For Pb4Bi4Te5Se5 (Pm), we search for the biaxial strain in the (001) plane that gives a mean nearest-neighbour distance of 3.051 Å within 0.001 Å. The calculations use rev-vdW-DF2 in Quantum ESPRESSO. Only the settings 0, +0.8, +1.6 and +2.4 % are open to calculation.

The first run, at 0 %, gives 3.037 Å.
So far the result is too low, and stretching a crystal usually moves its atoms apart. The search therefore continues with +0.8 % and obtains 3.044 Å.
A straight line through the two latest results crosses the target near +1.60 %. We therefore calculate at +1.6 %, the nearest setting, and get 3.051 Å.
The value falls within the tolerance, and the search concludes here.